Which of 11 crystals of four elements has a band gap of 0.766 eV, within 0.050 eV? We calculate the band gap for one candidate at a time, with LDA in CP2K 2026.2. All calculations use structures relaxed with PBEsol.

Each candidate's mean atomic mass is known beforehand:

```
candidate   structure  mean atomic mass (u)
AlGa2In2N5       Imm2                  46.6
YScAlN3          P3m1                  33.8
CdFeSO            R3m                  54.1
TiCo6SiGe5       P6mm                  61.0
GaIn2AsP2        P3m1                  72.7
YSc4In2N7          Cm                  42.6
Cr2Co2SiGe      P-6m2                  53.8
Mg3Zn2CdO6         Cm                  34.3
Sc2CuGeN4       P-6m2                  35.3
MgCdSn2O6      Pmn2_1                  47.0
Sc3AlInN5          Cm                  34.7
```

For crystals of four elements, earlier results link a higher mean atomic mass mostly to a smaller band gap. The next candidate is chosen accordingly.

The first calculation, for TiCo6SiGe5, gives 0.000 eV. Since the value is too low, we pick YSc4In2N7, whose mean atomic mass is lower at 42.6 u. The result is 0.748 eV. This crystal is therefore the one looked for. Search complete after two runs.